We search for the biaxial strain in the (010) plane at which the band gap of LaGaO3 (Imma) reaches 3.459 eV within 0.010 eV, using PBE calculations in VASP. All calculations use structures that we first relax with PBEsol. The available settings are limited to -0.75, 0, +0.75 and +1.5 %.

A first run at -0.75 % gives a value of 3.632 eV. Since the first run starts from the edge of the range and gives too high a value, the search can only move one way. The run with +0.75 % follows and gives 3.464 eV. The search therefore ends after two runs, since the result falls within the tolerance.